The aim is to find the strain along [0001] under uniaxial stress that gives PtSn3SeS7 (R3m) a band gap of 1.44 eV, to within 0.01 eV. We run calculations with HSE06@PBE in GPAW to find it. Before these calculations, the structures had been relaxed with a different method, PBEsol. Only the following settings are possible for the runs: -0.5, 0, +0.5 and +1 %.

The first run is at 0 %. It gives 1.46 eV.

This is above the target. We cannot yet tell which way to move. A second run at -0.5 % gives 1.44 eV. So the target of 1.44 eV is met within the tolerance. It took two runs.